### Finding the strain along [001] under uniaxial stress that gives FeCu2GeS4 (I-42m) a chosen uniaxial stress

The strain along [001] under uniaxial stress is adjusted until the uniaxial stress of FeCu2GeS4 (I-42m) lies within 0.060 GPa of 0.339 GPa. Each run uses SevenNet-0 as implemented in SevenNet. Each calculation must use one of the settings -1.6, -0.8, +0.8 and +1.6 %. Settings outside this list are not available.

A first calculation is made at -0.8 %. It yields -0.299 GPa. It is known that more stretching needs more tensile stress. With the current value too low, this fixes the side on which the next setting lies. The run at +1.6 % gave 0.648 GPa.

Following a straight line through the two latest results, the target should lie near +0.82 %. The run is made at +0.8 % and yields 0.321 GPa. The target was 0.339 GPa, and this result lies within the tolerance. The search therefore ends.